# Adjusting the biaxial strain in the (001) plane to bring CoNi2Cu (C2/m) to a target in-plane stress

CoNi2Cu (C2/m): which biaxial strain in the (001) plane gives an in-plane stress of 2.450 GPa, to within 0.600 GPa? Calculations with PET-OMat-S in UPET 0.3.1 should answer this. Calculations are limited to the settings -2, -1, +1 and +2 %.

Run 1, at -1 %, gives -2.993 GPa. +2 % next, because the value is too low and more stretching needs more tensile stress. Result: 4.976 GPa. Drawing a straight line through the last two points puts the target near +1.0 %. The closest setting on offer is +1 %. Result: 2.633 GPa. This is close enough to 2.450 GPa, so the search ends here, after three runs.